# Finding the pressure at which GeSnO4 (C2) has the desired volume per atom

Calculations with PET-MAD-S 1.6, run in UPET, are used to find the pressure that gives GeSnO4 (C2) a volume per atom of 14.4 Å³ within 0.3 Å³. Runs can be carried out at the following settings only: 0, 2.5, 5 and 7.5 GPa.

The initial run at 7.5 GPa gives a value of 13.3 Å³.

As pressure lowers the volume per atom, and the present result is too low, the setting 2.5 GPa lies on the appropriate side. Its run gives 14.5 Å³.

This agrees with the target of 14.4 Å³ within the tolerance. The search stops.